Task: find the biaxial strain in the (001) plane at which the density of Al2CuRh (P4mm) reaches 6.03 g/cm³, within 0.02 g/cm³. Each trial is a BLYP calculation in VASP 6.6.1. The settings that can be run are -2, -1, 0, +1 and +2 %, and nothing in between.

At 0 %, the first run gives 6.20 g/cm³. So far the result is too high, and it is known that stretching a crystal usually lowers its density. The search therefore continues with +1 % and obtains 6.11 g/cm³. From a linear estimate based on the last two runs, the target lies near +1.9 %. The closest setting we can use is +2 %, giving 6.03 g/cm³. With this, the result is within the tolerance and we stop after three runs.